The question was at which biaxial strain in the (0001) plane the density of GeSnSeS (R3m) would reach 5.043 g/cm³, within 0.005 g/cm³. Calculations with r2SCAN in VASP were used to answer it. Calculations could be performed at 0, +1.5, +3 and +4.5 %, and at these settings alone.

The first run, at 0 %, gave 5.093 g/cm³. The current result was too high. As stretching a crystal usually lowers its density, the setting was moved to +1.5 %, where the value came out at 5.075 g/cm³. The last two runs, joined by a straight line, pointed to about +4.2 %. The next run was therefore made at +4.5 %, the nearest setting available, and gave 5.000 g/cm³. A straight line through the two most recent runs met the target at roughly +2.8 %. Since +3 % was the nearest available setting, it was taken next. It gave 5.042 g/cm³. Since the value was within the tolerance, the search concluded, having required four runs in all.